Question: which of 15 crystals of space group C2/c has a density of 6.2 g/cm³, within 0.3 g/cm³? The density is calculated with PBEsol in the unnamed code, one candidate at a time. The mean atomic mass of each candidate is already known:

<table>
<tr><th>candidate</th><th>mean atomic mass (u)</th></tr>
<tr><td>YBiO4</td><td>60</td></tr>
<tr><td>Na3ClF2</td><td>24</td></tr>
<tr><td>ScAsS2</td><td>46</td></tr>
<tr><td>ZrHfTiN3</td><td>60</td></tr>
<tr><td>FeTeO4F</td><td>38</td></tr>
<tr><td>MgZnO2</td><td>30</td></tr>
<tr><td>Sr2ScTaO6</td><td>50</td></tr>
<tr><td>LaBiO4</td><td>69</td></tr>
<tr><td>BiO2</td><td>80</td></tr>
<tr><td>Sr3Si2As4</td><td>69</td></tr>
<tr><td>Sn3TeSe2</td><td>107</td></tr>
<tr><td>MgH2SO5</td><td>15</td></tr>
<tr><td>Sr3Si2P4</td><td>49</td></tr>
<tr><td>MgTeH2O5</td><td>26</td></tr>
<tr><td>Sr3Si2Sb4</td><td>90</td></tr>
</table>

The choice follows a trend seen in earlier results for crystals of space group C2/c. There, a higher mean atomic mass mostly means a higher density.

1. Starting with BiO2 gives a density of 9.4 g/cm³.
2. Too high. Next is a crystal with a lower mean atomic mass, FeTeO4F at 38 u. Result: 4.5 g/cm³.
3. A straight line through the last two results puts the target at a mean atomic mass of about 53 u. Of the candidates left, Sr2ScTaO6 comes nearest, with 50 u. It gives 6.4 g/cm³.

That matches 6.2 g/cm³. Search done after three runs.